We sought the strain along [110] under uniaxial stress at which the band gap of ScAlInN3 (I4mm) reaches 1.21 eV, within 0.01 eV, using rSCAN calculations in VASP. Prior to these calculations, all structures were relaxed with PBEsol. Within this study, runs can be made at -1, 0, +1 and +2 % and at no other setting.

Our initial setting of +1 % gives 1.24 eV. A second run at +2 %, made because the first value was too high and the direction not yet known, yields 1.27 eV.

A straight line through the last two runs reaches the target at about 0.0 %. The nearest available setting, 0 %, gives 1.20 eV. No further settings were tried, as this value falls within the tolerance. The search thus required three runs.